Setting the volume per atom of BaCdSb2 (I4/mmm) by adjustment of biaxial strain in the (001) plane

Calculations with PET-OMAD-S in UPET 0.3.1 are used to find the biaxial strain in the (001) plane that brings the volume per atom of BaCdSb2 (I4/mmm) to 29.931 Å³ within 0.100 Å³. Calculations are available only at the following settings: -4.5, -3, -1.5 and 0 %.

A first calculation at 0 % yields 30.714 Å³. With the result too high, the next setting is chosen on the side indicated by physics: stretching a crystal usually gives it more volume. The run at −1.5 % returns 30.225 Å³.

The linear estimate based on the last two runs is approximately −2.4 %. The closest setting that can be used is −3 %, and it yields 29.694 Å³. The target of 29.931 Å³ lies between the results for the neighbouring settings −3 % and −1.5 %, but neither result is within the tolerance. The closest is −3 %, with 29.694 Å³. A straight line between the two results reaches the target at about −2.3 %.